The question is which strain along [001] under uniaxial stress gives Ba2S3 (I4_1md) a mean nearest-neighbour distance of 2.674 Å, within 0.001 Å. It was answered by calculations with SevenNet-0+D3(BJ) in SevenNet. Calculations are available only at the following settings: 0, +1.5, +3 and +4.5 %.

The first run, at 0 %, gives 2.691 Å. The first run sat at one end of the available settings and its value came out too high. That leaves only the settings on one side, so the next run uses +1.5 %, which gives 2.685 Å. A straight line through the last two runs reaches the target at about +4.3 %. The nearest available setting is +4.5 %, which gives 2.674 Å. That is close enough to the target of 2.674 Å, and the search ends.